This search looks among 11 crystals that contain magnesium for one with a band gap of 1.2 eV, within 0.2 eV. Candidates are calculated one by one with G0W0@PBE in VASP 6.6.1. Before these calculations, the structures had been relaxed with PBE. The following table lists the candidates with their mean atomic mass, known beforehand.

```
candidate	mean atomic mass (u)
MgZn2Te2Se (P3m1)	81.5
MgSiO3 (R-3)	20.1
Mg2ZrTiS6 (R3)	38.0
MgTi2GeO6 (R3)	28.9
Mg2SeS (P3m1)	39.9
Mg2HfSiO6 (R3)	35.1
MgO (P6_3/mmc)	20.2
MgCl2 (rutile)	31.7
Ba2MgWO6 (Fm-3m)	57.9
BaMgF4 (P4/mmm)	39.6
MgCd2SeS2 (P3m1)	65.4
```

Among crystals that contain magnesium, a higher mean atomic mass mostly goes with a smaller band gap. This follows from earlier results and guides the search. We start with Mg2HfSiO6, which gives 6.9 eV. This is too high, so the next candidate has a higher mean atomic mass: MgZn2Te2Se, with 81.5 u. It gives 1.3 eV. This matches the target of 1.2 eV. The search stops with this crystal.